To determine which of 13 lithium-doped crystals has a substitution energy of −1.7 eV (tolerance 0.2 eV), successive SevenNet-0 calculations were performed in SevenNet 0.13.0, one candidate at a time. Earlier calculations provide the change in volume per atom of each candidate. These are collected in the following table.

```
candidate   crystal structure                                                              defect  change in volume (%)
Mg2Ge            antifluorite                                          Li-doped, cell of 48 atoms                −0.311
Mg2ZnO3                  C2/c                                          Li-doped, cell of 36 atoms                −0.859
Mg3ZnHg2S6               P3m1                                          Li-doped, cell of 36 atoms                −1.424
IrO2                 P4_2/mnm                                          Li-doped, cell of 24 atoms                −1.281
Al2CdTe4                  I-4                                          Li-doped, cell of 35 atoms                −0.638
Cu3Ge                P6_3/mmc                                          Li-doped, cell of 24 atoms                 0.162
MgO                 rock salt                                          Li-doped, cell of 32 atoms                 0.046
Mg2AlIN2                I-4m2                                          Li-doped, cell of 30 atoms                −1.131
Pb7Te2S5                 C2/m                                          Li-doped, cell of 28 atoms                −0.598
MgCdC2O6                  R-3                                          Li-doped, cell of 40 atoms                 1.152
GdPd2P2                I4/mmm                                          Li-doped, cell of 25 atoms                −0.605
ZnAl2O4                spinel                                          Li-doped, cell of 28 atoms                −0.130
SrMg2As2                P-3m1  Li-doped, −3% biaxial strain in the (0001) plane, cell of 30 atoms                −0.178
```

Among lithium-doped crystals, earlier results show that a larger change in volume per atom generally goes with a higher substitution energy. This trend guided the choice of candidates. For the first candidate, Li-doped Al2CdTe4, the calculation gave −0.7 eV. With the result above the target, the search moved to Li-doped Mg2AlIN2, whose change in volume per atom is smaller at −1.131 %, and obtained 1.4 eV. The calculation for Li-doped Mg2AlIN2 moved the result in the wrong direction, showing that other factors besides the change in volume per atom play a part. The search went on. To lower the value, a candidate with a smaller change in volume per atom was selected. Li-doped Mg3ZnHg2S6, with −1.424 %, gave −1.6 eV. As the value lies within the tolerance, this is the crystal sought, found after three runs.